At which share of Si replaced by Sn does SiGe3 (R3m) have a mean nearest-neighbour distance of 2.43 Å, within 0.01 Å? This is determined with LDA calculations in CP2K. The answer must come from runs at 0, 33.3, 66.7 and 100 %, since these are the only settings that can be computed.

Run 1 is at 100 %: 2.47 Å. The first run already used a setting at the end of the range, and its value came out too high. That leaves only the settings on one side of it, so the next run uses 66.7 %. It gives 2.43 Å. The target is met within the tolerance, which ends the search.